**Selecting from crystals of two elements by electronic permittivity**

This example searches 9 crystals of two elements for an electronic permittivity of 7.0, within 0.3. Using the unnamed code with r2SCAN, we calculate the candidates one by one.

The following table shows the band gap of the candidates, as found in earlier calculations.

| candidate | band gap (eV) |
|---|---|
| Al2Te5 (I4/m) | 1.501 |
| MgF2 (fluorite) | 7.340 |
| GaP (R-3m) | 1.024 |
| BeS (zinc blende) | 3.589 |
| CaSe (zinc blende) | 3.697 |
| MgH2 (Pbcn) | 4.286 |
| GeSe2 (C222_1) | 1.497 |
| Nb2O5 (Pbam) | 3.040 |
| BeO (zinc blende) | 7.786 |

The choice is guided by earlier results for crystals of two elements. In these, a larger band gap mostly comes with a lower electronic permittivity.

The first candidate is BeO, with an electronic permittivity of 3.0. As the value falls short of the target, a crystal with a smaller band gap is chosen next. This is MgH2, at 4.286 eV, and the result is 3.7. That is too low, so the next candidate should have a smaller band gap: GeSe2, at 1.497 eV. It gives 6.9. This matches the target within the tolerance, so this crystal is the one we were looking for.